# Finding the shear strain between [001] and [010] that gives W3MoSe4S4 (Cm) the wanted mean nearest-neighbour distance

This entry searches for the shear strain between [001] and [010] at which the mean nearest-neighbour distance of W3MoSe4S4 (Cm) is 2.439 Å, allowing 0.001 Å. PET-OMat-S+D3(BJ) calculations in UPET supply the values. The calculations can be set up at 0, +1.5, +3 and +4.5 %, and at no other settings.

I start at +1.5 %, which gives 2.443 Å. That is higher than wanted. A second run at +4.5 %, to find the direction, gives 2.435 Å.

A linear estimate from the last two points puts the target near +3.0 %. I run at +3 %, the closest setting, and get 2.439 Å. The target of 2.439 Å is now met within the tolerance, so the search ends after three runs.

For reference, here are all of these runs in the order they were carried out.

| strain (%) | mean nearest-neighbour distance (Å) |
|---|---|
| 1.5 | 2.443 |
| 4.5 | 2.435 |
| 3 | 2.439 |